Looking for the right surface energy among films with (10-10) faces

Here the goal is a surface energy of 0.390 J/m², to within 0.070 J/m², and the candidates are 9 films with (10-10) faces. Using PET-OMAD-S in UPET 0.3.1, we calculate them one at a time.

The mean nearest-neighbour distance of every candidate is known from previous calculations. Here they are:

```
candidate       crystal structure   film  mean nearest-neighbour distance (Å)
MgPb3S4(10-10)               R-3m  5.8 Å                                 2.59
AuSn(10-10)             NiAs type  3.8 Å                                 2.78
MgTe(10-10)                P6_422  6.5 Å                                 2.70
AuPd(10-10)                  R-3m  5.7 Å                                 2.72
InN(10-10)               wurtzite  9.2 Å                                 2.10
ScRuGe(10-10)               P-62m  5.9 Å                                 2.54
Mn3Ir(10-10)             P6_3/mmc  8.8 Å                                 2.38
VMoN2(10-10)                P-3m1  9.6 Å                                 2.02
Pb6SeS5(10-10)              P-3m1  3.7 Å                                 2.64
```

Earlier results for films with (10-10) faces offer a useful guide: those with a larger mean nearest-neighbour distance mostly have a lower surface energy.

The first candidate is MgPb3S4(10-10), with a surface energy of 0.510 J/m².

The result is above the target, so we turn to a crystal with a larger mean nearest-neighbour distance, namely MgTe(10-10) (2.70 Å), which gives 0.366 J/m².

So this is the crystal we set out to find, and it took two runs to get there.